V3Ni2 (I4/mmm): determination of the strain along [001] under uniaxial stress that yields a specified density

For V3Ni2 (I4/mmm), the strain along [001] under uniaxial stress was sought at which the density equals 7.532 g/cm³ to within 0.005 g/cm³, using the unnamed plane-wave code with HSE06. Runs can be carried out at -1, 0, +1 and +2 % and at no other settings.

Starting at 0 % gave 7.602 g/cm³. As the result is too high and stretching a crystal usually lowers its density, the search was moved accordingly. With +2 %, 7.535 g/cm³ was obtained. With 7.535 g/cm³ at +2 %, the target is met, and the search ends after two runs.